Finding a crystal among crystals that contain chlorine that has the wanted effective hole mass

The aim is to find, among 8 crystals that contain chlorine, one with an effective hole mass of 1.2 mₑ, within 0.1 mₑ. We calculate the effective hole mass for one candidate at a time with TPSS in VASP. The table below lists the band gap of each candidate, as found in earlier calculations.

| candidate | structure | band gap (eV) |
|---|---|---|
| K2PtCl6 | Fm-3m | 2.1 |
| CsRbAgAsCl6 | F-43m | 1.3 |
| Rb2AgSbCl6 | Fm-3m | 1.4 |
| NaLiCl2 | P4/mmm | 5.7 |
| Cs3SbAsCl9 | P3m1 | 2.7 |
| Rb2AgBiCl6 | Fm-3m | 1.9 |
| CsRbAgBiCl6 | F-43m | 1.9 |
| CsRbAgSbCl6 | F-43m | 1.5 |

Since earlier results for crystals that contain chlorine show a larger band gap mostly going with a larger effective hole mass, the search follows that pattern when choosing candidates.

We start with CsRbAgBiCl6, which gives 0.5 mₑ. The result is below the target, so the next candidate should have a larger band gap. Cs3SbAsCl9, with 2.7 eV, comes out at 1.2 mₑ. With 1.2 mₑ, Cs3SbAsCl9 reaches the target. It took two runs.